Which of these 10 crystals of three elements has a volume per atom of 9.4 Å³, within 0.5 Å³? We calculate the volume per atom one candidate at a time with r2SCAN in the unnamed code. Here is the mean atomic mass of every candidate, which we know beforehand.

```
candidate,structure,mean atomic mass (u)
Zn6Te5Se,C2/m,92
VMoN2,Imm2,44
MgTiF6,R-3,23
GaCuS2,I-42d,49
Si5Ge5Pb2,P3m1,76
Rb2Sn2O3,R-3m,65
Al2NiCu5,Pn-3m,54
YZrHf2,Pmm2,134
LaTaTe4,Cmc2_1,138
InAgSe2,P4/nmm,95
```

In earlier results for crystals of three elements, the volume per atom was mostly larger where the mean atomic mass was higher. This tells us which candidate to try next.

The first candidate is Al2NiCu5, and its volume per atom comes out as 11.9 Å³.

Too high. We move to a lower mean atomic mass and take VMoN2, with 44 u, which gives 9.3 Å³.

The search stops with this crystal, since it is the one we were looking for.